We screen 13 crystals that contain zinc for a band gap of 2.10 eV, with a tolerance of 0.10 eV. Each calculation uses revPBE in GPAW 26.7.0 and treats a single candidate. Structural relaxation preceded these calculations and used PBE. For guidance, the known mean atomic mass of each candidate appears below.

\begin{tabular}{lrr}
\hline
candidate & structure & mean atomic mass (u) \\
\hline
YNbZnNi & Pm & 76 \\
Zn2Hg2SeS3 & P3m1 & 88 \\
Ba2ZnBiAs & Ima2 & 125 \\
MgZn6CdS8 & P-42m & 49 \\
Zn3P2 & Ia-3 & 52 \\
ZnAl2O4 & spinel & 26 \\
ZnCdSn4O6 & Cm & 62 \\
ZnSiAs2 & R3m & 61 \\
Zn2Cd2TeSe3 & Pmm2 & 90 \\
ZnCO3 & R-3c & 25 \\
ZnW6SiSe6 & P-6 & 119 \\
Zn3Ni2Si & Fd-3m & 57 \\
ZnCdSn2O6 & Cm & 51 \\
\hline
\end{tabular}

The choice of candidates follows a trend in earlier results for crystals that contain zinc. There, a higher mean atomic mass mostly comes with a smaller band gap.

The search begins with YNbZnNi. Its band gap is 0.00 eV. The result undershoots. A lower mean atomic mass should help, so we take ZnAl2O4 (26 u). It returns 3.90 eV. A straight line through the last two results puts the target at a mean atomic mass of about 49 u. Among the remaining candidates, MgZn6CdS8 comes nearest, at 49 u. It gives 2.07 eV. This lies within the tolerance, so this crystal is the one looked for.